**A search for lattice parameter b among crystals of space group Immm that contain carbon**

This search uses PBEsol in Quantum ESPRESSO to calculate the lattice parameter b of 11 crystals of space group Immm that contain carbon, one at a time, until one comes to 4.52 Å within 0.01 Å.

The table below gives the known mean atomic mass of each candidate.

```json
[
  {"candidate": "Hf2NbCN2", "mean atomic mass (u)": 82},
  {"candidate": "Hf2TiC3", "mean atomic mass (u)": 73},
  {"candidate": "ZrTi2C3", "mean atomic mass (u)": 37},
  {"candidate": "Ta3V2C5", "mean atomic mass (u)": 70},
  {"candidate": "Ti4VCN4", "mean atomic mass (u)": 31},
  {"candidate": "Hf2TaC3", "mean atomic mass (u)": 96},
  {"candidate": "Zr3Hf2C2N3", "mean atomic mass (u)": 70},
  {"candidate": "Ti2VCN2", "mean atomic mass (u)": 31},
  {"candidate": "Hf2NbC3", "mean atomic mass (u)": 81},
  {"candidate": "HfTi2C3", "mean atomic mass (u)": 52},
  {"candidate": "Ti3CN2", "mean atomic mass (u)": 31}
]
```

For crystals of space group Immm that contain carbon, earlier data suggest the mean atomic mass and the lattice parameter b mostly rise together: a higher mean atomic mass usually means a larger lattice parameter b. This steers the search.

The search opens with Hf2NbC3, and the result is 4.55 Å. The result is above the target. Moving to a lower mean atomic mass, we try Hf2TiC3 (73 u), which gives 4.52 Å. That matches 4.52 Å closely enough, so this crystal is the one.